Which strain along [010] under uniaxial stress brings the volume per atom of WMo3Te8 (Pm) to 24.300 Å³, give or take 0.010 Å³? Runs with PBE+D3(BJ) in VASP 6.6.1 settle it. The available runs cover -1, 0, +1 and +2 % and nothing in between.

The search opens at 0 %, where the result is 24.374 Å³. It is known that stretching a crystal usually gives it more volume. With the current value too high, the search moves to -1 % and obtains 24.299 Å³. This lies close enough to the target to end the search. Exactly 24.300 Å³ would lie at about -0.99 %, judging by interpolation between the runs.